### The in-plane stress of KSrCO3F (P-6m2) as a function of biaxial strain in the (0001) plane

We seek the biaxial strain in the (0001) plane for which the calculated in-plane stress of KSrCO3F (P-6m2) equals 1.1 GPa within 0.2 GPa. All runs use PET-OMat-S+D3(BJ) in UPET 0.3.1. The setting can take only the values -2, -1, +1 and +2 %, and each run uses one of these.

The first run, at +2 %, gives 2.2 GPa. Result so far: too high. Physical basis for the next step: more stretching needs more tensile stress. Next setting: -1 %, giving -1.3 GPa. A linear estimate gives about +1.1 %. The next run uses the nearest available setting, +1 %, and yields 1.2 GPa. The target is reached within the tolerance after three runs, and the search ends here.